Among 13 crystals that contain indium, a crystal with a bulk modulus of 34.9 GPa, within 6.0 GPa, was sought. Candidates were calculated one after another using PET-OMAD-S in UPET 0.3.1. Values of mean nearest-neighbour distance for each candidate, taken from earlier calculations, were as follows.

```json
[
  {"candidate": "InB7As3P5", "structure": "Cm", "mean nearest-neighbour distance (Å)": 2.006},
  {"candidate": "In3As2P", "structure": "I-4m2", "mean nearest-neighbour distance (Å)": 2.596},
  {"candidate": "AlInBiAs", "structure": "Pmm2", "mean nearest-neighbour distance (Å)": 2.608},
  {"candidate": "Al2GaIn3As3P3", "structure": "Cm", "mean nearest-neighbour distance (Å)": 2.471},
  {"candidate": "In4BP5", "structure": "Cm", "mean nearest-neighbour distance (Å)": 2.319},
  {"candidate": "Sc4In3N7", "structure": "R3m", "mean nearest-neighbour distance (Å)": 2.260},
  {"candidate": "GaInBAs3", "structure": "P3m1", "mean nearest-neighbour distance (Å)": 2.299},
  {"candidate": "Ca2GaIn", "structure": "Amm2", "mean nearest-neighbour distance (Å)": 3.013},
  {"candidate": "Ga3InB2As6", "structure": "P3m1", "mean nearest-neighbour distance (Å)": 2.282},
  {"candidate": "Al2In2SbP3", "structure": "Cmm2", "mean nearest-neighbour distance (Å)": 2.467},
  {"candidate": "LiIn2BiSe2", "structure": "I-4m2", "mean nearest-neighbour distance (Å)": 2.628},
  {"candidate": "Al2In2Sb3As", "structure": "Pmm2", "mean nearest-neighbour distance (Å)": 2.647},
  {"candidate": "ScInN2", "structure": "C2", "mean nearest-neighbour distance (Å)": 2.241}
]
```

Candidates were picked using a trend seen in earlier results for crystals that contain indium, where those with a larger mean nearest-neighbour distance mostly showed a lower bulk modulus.

For the first candidate, Al2In2Sb3As, the calculated bulk modulus was 48.5 GPa.

To bring the value down toward the target, Ca2GaIn was taken next for its larger mean nearest-neighbour distance of 3.013 Å. The result was 34.2 GPa.

This crystal was within the tolerance of the target, and the search ended after two runs.